Out of 9 crystals of space group I-42d, the aim was to find one with a lattice parameter a of 5.893 Å, allowing 0.009 Å. Candidates were calculated one after another with PBEsol+D3 in GPAW.

The known mean atomic mass of each candidate is given below.

| candidate | mean atomic mass (u) |
|---|---|
| AgGaS2 | 60 |
| ZnGeAs2 | 72 |
| CdGeP2 | 62 |
| CdSnP2 | 73 |
| ZnSiAs2 | 61 |
| CdPbP2 | 95 |
| CdSiAs2 | 73 |
| ZnSnAs2 | 83 |
| CdSiP2 | 51 |

Among crystals of space group I-42d, earlier results showed that the lattice parameter a was mostly larger where the mean atomic mass was higher. The search followed this trend.

The first candidate was CdSiP2, whose lattice parameter a came out as 5.604 Å. The last value fell short of the target, so ZnSnAs2, with its higher mean atomic mass of 83 u, was calculated next, giving 5.783 Å. The value lay below the target, so the search moved to a higher mean atomic mass. For CdPbP2, with 95 u, the calculation gave 5.897 Å. This crystal met the target within the tolerance, and the search ended after three runs.